Mean nearest-neighbour distance of LiAl (Fd-3m) as a function of biaxial strain in the (001) plane

This record follows a search for the biaxial strain in the (001) plane that brings the mean nearest-neighbour distance of LiAl (Fd-3m) to 2.7325 Å, within 0.0010 Å. All runs used PBEsol in GPAW. Results can be looked up for the settings -1.5, -0.75, 0, +0.75 and +1.5 %, but not for any intermediate setting.

A first calculation at 0 % yields 2.7454 Å.

The value so far is too high. Since stretching a crystal usually moves its atoms apart, the next run moves to -1.5 %, which gives 2.7325 Å. Since this is within the tolerance, the search is complete.